Picking one of the films with (11-20) faces by its ionisation energy

Our question: which of 15 films with (11-20) faces has an ionisation energy of 5.2 eV, within 0.1 eV? We calculate the ionisation energy for one candidate at a time, with LDA in SIESTA. Earlier calculations give the band gap of each candidate. They are listed below.

| candidate | crystal structure | film | band gap (eV) |
|---|---|---|---|
| MgCdTeS(11-20) | R3m | 8.6 Å | 1.9 |
| Ga3As2P(11-20) | P3m1 | 7.9 Å | 1.0 |
| CdHgS2(11-20) | R3m | 6.2 Å | 1.5 |
| AlGaInAs3(11-20) | P3m1 | 6.1 Å | 0.3 |
| ScInCdO4(11-20) | R3m | 8.5 Å | 1.6 |
| SrZrO2(11-20) | R3m | 5.5 Å | 0.2 |
| Ge2SnTe3(11-20) | – | 13 Å, Sn at the surface | 0.2 |
| Ge3Sn(11-20) | R3m | 8.3 Å, H-capped | 0.8 |
| AlP(11-20) | wurtzite | 5.8 Å | 1.2 |
| Pb2TeSe(11-20) | R-3m | 4.4 Å | 1.3 |
| Hg2AsI(11-20) | R3m | 6.7 Å | 1.5 |
| Zn2SeS(11-20) | P3m1 | 3.9 Å | 3.3 |
| InAs(11-20) | wurtzite | 4.3 Å | 1.7 |
| CaZn2Sb2(11-20) | P-3m1 | 8.8 Å | 0.8 |
| VGe2Sb(11-20) | R3m | 3.6 Å | 0.3 |

For films with (11-20) faces, past results show a trend. When the band gap is larger, the ionisation energy is mostly higher as well. We let this guide the search.

We begin with SrZrO2(11-20). Its calculated ionisation energy is 2.2 eV.

To bring the value up, the next candidate has a larger band gap: MgCdTeS(11-20) (1.9 eV). The result is 5.9 eV.

A linear estimate gives a band gap of about 1.6 eV. We choose ScInCdO4(11-20), whose band gap of 1.6 eV is the closest remaining. The calculation gives 5.6 eV.

Fit a straight line to the last two points. The target falls at a band gap of roughly 1.2 eV. We pick AlP(11-20) (1.2 eV), the nearest one left. We get 5.7 eV.

The value for AlP(11-20) went the wrong way. A rule of thumb is only a tendency. Clearly the band gap is not the whole story. We keep searching. Since the value exceeds the target, the next candidate should have a smaller band gap. This is Ge3Sn(11-20), at 0.8 eV, which yields 4.5 eV.

Draw a straight line through the last two results. It puts the target at a band gap of about 1.0 eV. Of the candidates left, Ga3As2P(11-20) comes nearest, at 1.0 eV. It gives 5.2 eV.

This crystal meets the target, 5.2 eV, and we stop after six runs.